The question is which biaxial strain in the (001) plane gives Ca3SiSe (Imma) a mean nearest-neighbour distance of 2.820 Å, to within 0.001 Å, and it is answered by PBEsol calculations in the unnamed plane-wave code. Here the available settings are -3, -2, -1 and 0 %, and results exist for no others.

Starting at 0 %, the result is 2.824 Å.

We know that stretching a crystal usually moves its atoms apart. With the value so far too high, this tells us to continue with −1 %, and that run yields 2.820 Å.

The result agrees with 2.820 Å to within the tolerance, and no further runs are needed.